On the formation energy of crystals of space group Amm2 and the search for a target value

We search 12 crystals of space group Amm2 for a formation energy of −1.131 eV/atom, allowing a tolerance of 0.100 eV/atom. Each candidate is treated individually with VASP at the rSCAN level. The volume per atom of each candidate, known from earlier calculations, is listed below.

<table>
<tr><th>candidate</th><th>volume per atom (Å³)</th></tr>
<tr><td>Al4As3P</td><td>22.215</td></tr>
<tr><td>NaLaTi2S6</td><td>21.673</td></tr>
<tr><td>Hf2SnPb3O9</td><td>14.015</td></tr>
<tr><td>In4As3P</td><td>27.752</td></tr>
<tr><td>BaCaHf2O6</td><td>13.979</td></tr>
<tr><td>BaTiO3</td><td>13.076</td></tr>
<tr><td>Mg2ZnCdSeS3</td><td>23.243</td></tr>
<tr><td>Zr2SnPb3O9</td><td>14.360</td></tr>
<tr><td>YSc3In2N6</td><td>12.411</td></tr>
<tr><td>Ga4As3P</td><td>22.109</td></tr>
<tr><td>Cd2TeSe</td><td>27.693</td></tr>
<tr><td>Mg2Cd2SeS3</td><td>24.750</td></tr>
</table>

Earlier results for crystals of space group Amm2 show that those with a larger volume per atom mostly also have a higher formation energy. This tendency guides the choice of candidates.

The first candidate is NaLaTi2S6, with a calculated formation energy of −1.608 eV/atom. The value lies below the target. The next candidate, Mg2Cd2SeS3, has a larger volume per atom of 24.750 Å³ and gives −1.190 eV/atom. This identifies the crystal sought, and no further candidates need to be examined.